### Which biaxial strain in the (0001) plane gives Si7Sn9 (P3m1) the volume per atom we want?

At which biaxial strain in the (0001) plane does the volume per atom of Si7Sn9 (P3m1) reach 28.459 Å³, within 0.070 Å³? I answer this with r2SCAN calculations in VASP 6.6.1. Keep in mind that the calculations cover just -1.5, -0.75, 0, +0.75 and +1.5 %. Values in between were not computed.

The first calculation is at 0 %. It gives 28.086 Å³. With the value too low, I look at what we know: stretching a crystal usually gives it more volume. This points me to +0.75 %, and that run gives 28.416 Å³. That is within the tolerance, which ends the search.